I am looking for a crystal among 10 crystals of space group P4mm whose density is 5.005 g/cm³, give or take 0.100 g/cm³. Each candidate is calculated separately with optB88-vdW in SIESTA 5.4.2.

The mean atomic mass of each candidate is known in advance, as listed here.

| candidate | mean atomic mass (u) |
|---|---|
| Ag4SbAs | 104.69 |
| LiYZn4Ge4 | 64.79 |
| LiScZn4Ge4 | 60.39 |
| MgSn3O4 | 55.55 |
| HfPbO3 | 86.74 |
| CoNi3Pt2Si6 | 66.14 |
| KNbO3 | 36.00 |
| LiLaZn4Ge4 | 69.79 |
| CdSnTe2 | 121.58 |
| Ni3PdPt2Si6 | 70.10 |

For crystals of space group P4mm, earlier results link a higher mean atomic mass to a higher density in most cases. That guided which candidate I took. The first candidate is LiLaZn4Ge4, with a density of 5.806 g/cm³. That is too high, so the next candidate should have a lower mean atomic mass. I chose MgSn3O4, whose mean atomic mass is 55.55 u. It gives 4.986 g/cm³. This crystal meets the criterion, so I stopped after two runs.